The goal is a formation energy of −2.316 eV/atom, within 0.090 eV/atom, among 11 crystals that contain titanium. The candidates are calculated one by one with MACE-MPA-0+D3(BJ) in MACE. Below is the volume per atom of every candidate as obtained in earlier calculations.

| candidate | volume per atom (Å³) |
|---|---|
| Ti4Ni4SiGe3 (P-43m) | 14.419 |
| Hf3TiSe8 (P-4m2) | 22.334 |
| ZrHf2TiBr4N4 (Fmm2) | 20.229 |
| CaTi2PbO6 (P4/mmm) | 11.901 |
| MgHfTiPbO6 (F-43m) | 12.679 |
| Ba2Ti3SnO9 (P4/mmm) | 12.635 |
| Sr3ZrTi2O9 (Cmmm) | 12.857 |
| Mg4ZrTiO8 (C2/m) | 11.377 |
| Li8TiO6 (P6_3cm) | 9.463 |
| BaMgHfTiO6 (F-43m) | 12.913 |
| Zr3Hf4TiS16 (P-3m1) | 21.515 |

To pick candidates, we rely on what earlier results for crystals that contain titanium show: those with a larger volume per atom mostly also have a higher formation energy. A first calculation for Hf3TiSe8 gives a formation energy of −0.980 eV/atom. Because the result is too high, we choose Ti4Ni4SiGe3 next, whose volume per atom of 14.419 Å³ is smaller. Its value is −0.679 eV/atom. Contrary to the rule of thumb, Ti4Ni4SiGe3 takes us further from the target, which shows that the volume per atom alone does not decide the outcome. We carry on from here. Because the result is too high, we choose Li8TiO6 next, whose volume per atom of 9.463 Å³ is smaller. Its value is −2.362 eV/atom. That matches the target of −2.316 eV/atom closely enough, and this crystal is the one the search was after.